### A hunt through crystals that contain lead for a given band gap

Among 11 crystals that contain lead, we seek one whose band gap is 1.19 eV, within 0.10 eV. Calculations with PBE in VASP 6.6.1 check the candidates one at a time. The table below gives the mean atomic mass of each candidate, which is known in advance.

```
candidate	structure	mean atomic mass (u)
K2TiPbO4	I-4m2	49.7
SiPbC2	R3m	64.8
ZrTi2Sn2Pb2	Fmmm	119.8
AgPbOF	P4/nmm	87.5
AuSn2Pb2	Aea2	169.8
MgPbS2	P3m1	73.9
CdPbF4	R-3m	65.9
Pb2BrClF2	P4mm	94.6
GePb5Se2S4	C2/m	116.2
La2Au2GePb	P3m1	158.6
BaTiSnPbO6	Ama2	60.7
```

Among crystals that contain lead, a higher mean atomic mass mostly goes with a smaller band gap, according to earlier results. The search uses this to pick the next candidate.

For GePb5Se2S4, the first candidate, the band gap is 0.38 eV. That falls short. Next is AgPbOF, whose mean atomic mass is lower at 87.5 u. The calculation yields 0.99 eV. Fitting a straight line to the last two results gives a mean atomic mass of about 78.1 u. So MgPbS2 is next, at 73.9 u. Its result is 1.25 eV. That is close enough to 1.19 eV. The search among the crystals ends here.